Goal: find the share of Te replaced by Se at which the formation energy of Ge2BiSbTe5 (Cm) reaches -0.1052 eV/atom, within 0.0060 eV/atom. We run PBE calculations in VASP. The setup allows runs at 0, 20, 60, 80 and 100 % and at no other settings.

Starting point 60 %. Result: -0.1788 eV/atom.
Below target, direction unknown. Second run at 100 %: -0.2455 eV/atom.
The linear estimate from the last two runs points to 16 %. We run at 20 %, the closest setting we have, and get -0.1198 eV/atom.
Right direction, too short a step. The next run at 0 % gives -0.0878 eV/atom.
No setting meets the target. The neighbouring settings 0 % and 20 % bracket -0.1052 eV/atom, yet both miss the tolerance. 20 % comes closest at -0.1198 eV/atom, and linear interpolation puts the target near 11 %.